The question is which of 12 crystals that contain antimony reaches a density of 5.1 g/cm³ within 0.2 g/cm³. Each candidate gets its own optB88-vdW calculation in CP2K 2026.2. I already have the mean atomic mass for all candidates, as follows.

```
candidate,structure,mean atomic mass (u)
In2SbAs,P3m1,106.58
ZnGeSbP,I2_12_12_1,72.69
LaPd2Sb2,P4/nmm,119.05
PdSb2,Pa-3,116.65
GaAlSb2,P-4m2,85.06
AlGaSbP,Pmm2,62.36
Ga2SbAs,P-4m2,84.03
Ba3SrSb2,Immm,123.86
Al6Sb3As2P,Cm,59.00
Al2Ga2Sb3P,Cmm2,73.71
AlGa3SbAs2P,Pm,67.34
Al2SbAs,R3m,62.66
```

The choice is guided by earlier results for crystals that contain antimony, where a higher mean atomic mass has mostly come with a higher density.

I start with AlGaSbP, which gives 4.1 g/cm³. That is too low, so I take a crystal with a higher mean atomic mass: Ga2SbAs, with 84.03 u. It gives 5.1 g/cm³. The result is close enough to 5.1 g/cm³, which makes this the crystal I was after.